### Matching a desired longitudinal speed of sound within crystals that contain zirconium

To find which of 10 crystals that contain zirconium has a longitudinal speed of sound of 8.030 km/s within 0.090 km/s, calculations with PET-OMat-S in UPET 0.3.1 were carried out candidate by candidate. The following table gives the known mean atomic mass of every candidate.

\begin{tabular}{lr}
\hline
candidate & mean atomic mass (u) \\
\hline
SrZrO3 (cubic perovskite) & 45 \\
ZrHf2WN4 (P-3m1) & 86 \\
ZrNbB4 (Immm) & 38 \\
Zr3CrMo4N8 (P3m1) & 51 \\
ZrHf2Ti2N5 (Cm) & 61 \\
ZrAl2Cu (P4/nmm) & 52 \\
Zr3HfAl4N8 (P-3m1) & 42 \\
ZrTiWC2 (R3m) & 69 \\
PbZrO3 (cubic perovskite) & 69 \\
Li2ZrWO6 (R3) & 38 \\
\hline
\end{tabular}

In the search, use was made of the tendency, seen in earlier results for crystals that contain zirconium, of a higher mean atomic mass to go mostly with a lower longitudinal speed of sound. The search was begun with Zr3CrMo4N8, for which 7.573 km/s was obtained. A crystal with a lower mean atomic mass was needed after this low value, and Zr3HfAl4N8, at 42 u, was calculated, giving 8.053 km/s. The search was accordingly concluded, this crystal being the one that was looked for.